The task is to find the pressure at which the mean nearest-neighbour distance of TiVMoN3 (P3m1) reaches 2.0867 Å, within 0.0007 Å. We answer it with PBE calculations in VASP. Calculations are available only at 0, 1.5, 3, 4.5 and 6 GPa, so the answer has to be chosen from among these settings.

A first calculation at 0 GPa yields 2.0929 Å.

As the value we have is too high, we use the fact that pressure usually brings the atoms closer together to decide where to go next. This points to 3 GPa, for which the calculation gives 2.0862 Å.

That is the answer: 3 GPa, with a value of 2.0862 Å, meets the target of 2.0867 Å, found after two runs.

Interpolating between the runs, we estimate that a value of exactly 2.0867 Å would lie at about 2.78 GPa.